This search looks for the biaxial strain in the (100) plane that gives HfTiMo2Si8 (Pm) a volume per atom of 15.000 Å³, within 0.020 Å³. All runs use r2SCAN in the unnamed plane-wave code. Runs can only be done at the following settings: -1.6, -0.8, 0, +0.8 and +1.6 %.

Starting at 0 %, we get 14.730 Å³. So far the result is too low. The physics helps here: stretching a crystal usually gives it more volume. Following that, we go to +1.6 %, which gives 14.998 Å³. The target of 15.000 Å³ is met within the tolerance, and the search ends here.